We want the volume per atom of SiSe2 (CdI2 type) to be 22.396 Å³, within 0.030 Å³. The question is which biaxial strain in the (0001) plane gives this. Calculations with r2SCAN+rVV10 in VASP answer it. Only the following settings can be computed: 0, +0.75, +1.5 and +2.25 %.

At +1.5 %, the first calculation gives 22.153 Å³. We have a value that is too low. It is known that stretching a crystal usually gives it more volume. This points to +2.25 % as the next setting. That run gives 22.378 Å³. That is within the tolerance, and no further run is needed.